The aim is to find which of 9 crystals that contain gallium has a band gap of 0.6 eV, to within 0.1 eV. The band gap is calculated for one candidate at a time with PBEsol in Quantum ESPRESSO 7.5. The geometries come from an earlier relaxation with PBE. The candidates are listed below with their mean atomic mass, which is already known.

| candidate | structure | mean atomic mass (u) |
|---|---|---|
| ScGa2N3 | P3m1 | 38 |
| Ga4SbAs2N | Pm | 71 |
| VGaO4 | Pmc2_1 | 31 |
| GaIn3As4 | P-43m | 89 |
| Ga2InBSb4 | P3m1 | 94 |
| YGa2N3 | Cmcm | 45 |
| ScGa3O6 | Cm | 35 |
| AlGaIn3Sb5 | Cm | 105 |
| Ga2InN3 | Imm2 | 49 |

Candidates are picked using a trend seen in earlier results for crystals that contain gallium, where a higher mean atomic mass mostly goes with a smaller band gap. First, Ga4SbAs2N is calculated: 0.0 eV. As the result is too low, the search moves to a lower mean atomic mass, choosing Ga2InN3 (49 u). This gives 0.5 eV. This crystal is therefore the one that was looked for, and no further candidates need checking.